### Finding a target density among crystals of space group F-43m

This entry searches 9 crystals of space group F-43m for a density of 5.345 g/cm³, within 0.200 g/cm³. Each candidate is calculated in turn with PET-OMat-S in UPET.

The mean atomic mass is available for all candidates before the search. The list follows.

| candidate | mean atomic mass (u) |
|---|---|
| Fe2NiSi | 49.6 |
| Cu8SeSO2 | 54.3 |
| Cr4AlS8 | 37.8 |
| ReTeS | 115.3 |
| ZrZnNi4 | 65.2 |
| CeYAl4 | 56.2 |
| BaSrHfTiO6 | 54.7 |
| LiMgCdPd | 62.5 |
| TiCuPbH6 | 36.1 |

Earlier results for crystals of space group F-43m show that a higher mean atomic mass mostly goes with a higher density. This guides the choice of candidates.

First candidate: Fe2NiSi, with a density of 7.367 g/cm³. The result is above the target. The next candidate should have a lower mean atomic mass. TiCuPbH6, at 36.1 u, gives 5.414 g/cm³. This crystal is the match. The search took two runs.